For SiC (zinc blende), the band gap depends on the uniaxial strain along z. The aim is to find the setting that gives 1.69 eV within a tolerance of 0.01 eV, and r2SCAN calculations in the unnamed code are used for this. Calculations can be carried out at the following settings only: 0, +0.5, +1, +1.5, +2, +2.5 and +3 %.

The search is begun at 0 %, where 1.71 eV is found. A result that is too high was obtained at the extreme setting used first. Hence only the settings on the remaining side need be considered. With +0.5 %, the value 1.69 eV is found. This value is accepted, as it lies within the tolerance of the target.